# Finding the right share of P replaced by N for a chosen lattice parameter a in InP (zinc blende)

We look for the share of P replaced by N that gives InP (zinc blende) a lattice parameter a of 5.8937 Å, within 0.0500 Å. Each run is a PET-MAD-S 1.6 calculation in UPET 0.3.1. Runs were possible at a fixed set of settings only. These were 0, 25, 50, 75 and 100 %.

We start at 50 %. The result is 5.4435 Å. This falls short of the target. A single run cannot show the trend, so we test 25 %. It gives 5.6699 Å. A linear estimate puts the target at roughly 0 %. We try 0 %, the nearest setting, and get 5.9039 Å. The target is reached, and the search ends after three runs.

Below is a list of every run, from first to last.

| share replaced (%) | a (Å) |
|---|---|
| 50 | 5.4435 |
| 25 | 5.6699 |
| 0 | 5.9039 |